Which of these 13 films that contain aluminium has an electron affinity of 4.21 eV, to within 0.04 eV? We find out by calculating candidates one after another with PBE in Quantum ESPRESSO. From earlier calculations, the candidates have the following values of band gap:

| candidate | crystal structure | film | band gap (eV) |
|---|---|---|---|
| AlGaAg2O4(11-20) | P-3m1 | 4.5 Å | 1.2 |
| AlGa2In3N6(10-10) | P31m | 15.2 Å | 0.7 |
| InAlN2(11-20) | P3m1 | 6.7 Å | 1.1 |
| GaAlSb2(11-20) | P3m1 | 4.4 Å | 1.4 |
| AlInSbAs(11-20) | R3m | 6.6 Å | 0.4 |
| Al3Ga2AsP4(11-20) | R3m | 7.9 Å | 1.3 |
| Al2Ga2AsP3(11-20) | R3m | 9.8 Å | 1.0 |
| Al5AsP3N(100) | – | 8 Å, N at the surface | 1.3 |
| Al2GaAs2N(100) | Imm2 | 7.6 Å | 1.3 |
| GaAlN2(010) | Cm | 6.3 Å | 2.2 |
| Al2Ga2InSb5(11-20) | R3m | 6.7 Å | 0.2 |
| Al2InP3(100) | Cmc2_1 | 6.0 Å | 1.3 |
| Al3Ga2As5(11-20) | R3m | 4.1 Å | 1.8 |

Among films that contain aluminium, those with a larger band gap mostly have a smaller electron affinity, judging by earlier results. That shapes which candidate we try.

We start with AlGa2In3N6(10-10). Its electron affinity is 4.56 eV.

Since the value is too high, we try AlGaAg2O4(11-20), which has a larger band gap of 1.2 eV. Result: 4.22 eV.

That matches the target of 4.21 eV, and the search ends with this crystal.